Search among crystals of space group I-4m2 that contain oxygen for a crystal with the wanted density

We search 12 crystals of space group I-4m2 that contain oxygen for a density of 5.69 g/cm³, within 0.10 g/cm³, running PBEsol in the unnamed plane-wave code on a single candidate at each step.

The following table gives the mean atomic mass of the candidates, known before the search.

```
candidate,mean atomic mass (u)
La3Mo2N3O4,59.6
Li2LuInO4,46.0
TaSbO4,61.1
CsTlOs4O12,71.7
LaTaO4,64.0
YTaSi2O8,37.8
ZrHfSi2O8,37.8
NbRuO4,43.0
SiGeSn2O8,38.8
Hf2SiSnO8,52.6
La3Ge2N3O4,55.7
La3Ta2N3O4,73.7
```

Among crystals of space group I-4m2 that contain oxygen, a higher mean atomic mass mostly goes with a higher density, according to earlier results. The search uses this to choose among the candidates.

1. The first candidate is LaTaO4, with a density of 6.64 g/cm³.
2. This is too high, so the next candidate has a lower mean atomic mass: Hf2SiSnO8, at 52.6 u. It gives 7.34 g/cm³.
3. The result for Hf2SiSnO8 moves away from the target, against the rule of thumb, so the mean atomic mass does not decide the outcome alone. The search continues. To bring the result down toward the target, we choose a lower mean atomic mass: YTaSi2O8 with 37.8 u, giving 5.72 g/cm³.

This crystal matches the target of 5.69 g/cm³, so no further candidate is needed.